Target: density of LaGa2Rh3 (P6/mmm) at 9.39 g/cm³ ± 0.02 g/cm³. Variable: biaxial strain in the (0001) plane. Method PBEsol, program VASP. Runs are available only at -2, -1, 0, +1 and +2 %.

Start at 0 %. Result: 9.49 g/cm³.

+1 % was chosen next because stretching a crystal usually lowers its density and the value so far is too high. It gives 9.39 g/cm³. At +1 %: 9.39 g/cm³. Meets 9.39 g/cm³. Search closed after two runs.